### Selection among crystals of three elements by volume per atom

This memo records a search among 11 crystals of three elements for a volume per atom of 15.442 Å³ within 0.600 Å³, calculating one candidate at a time with r2SCAN in the unnamed code.

Each candidate's mean atomic mass is available in advance, as listed:

```
candidate                  mean atomic mass (u)
CdPb5S6 (C2/m)                            111.7
Al2InSb3 (Cm)                              89.0
Tl2PbO3 (Cmcm)                            110.7
Y3Zn2Ag (P4/mmm)                           84.2
ZrTiO4 (Pmma)                              33.8
V2Ni2N (P4/mmm)                            46.7
AlSbO3 (cubic perovskite)                  39.3
LuWO4 (Cmmm)                               70.5
CaSn3S4 (Pm-3m)                            65.6
NiSiAs (half-Heusler)                      53.9
TiWGe2 (P4mm)                              94.2
```

Within crystals of three elements, earlier results link a higher mean atomic mass to a larger volume per atom in most cases. The selection relies on this. ZrTiO4 is calculated first. Its volume per atom is 12.867 Å³. Since the value falls short of the target, V2Ni2N is chosen next for its higher mean atomic mass of 46.7 u. Result: 10.894 Å³. The result for V2Ni2N moved away from the target, contrary to the rule of thumb. The mean atomic mass is therefore not the only factor. The search continues. Since the value falls short of the target, CaSn3S4 is chosen next for its higher mean atomic mass of 65.6 u. Result: 24.219 Å³. By a linear estimate from the last two results, the target lies at a mean atomic mass near 53.2 u. NiSiAs, at 53.9 u, is the closest remaining candidate and gives 14.991 Å³. The target of 15.442 Å³ is met by this crystal, and the search stops here.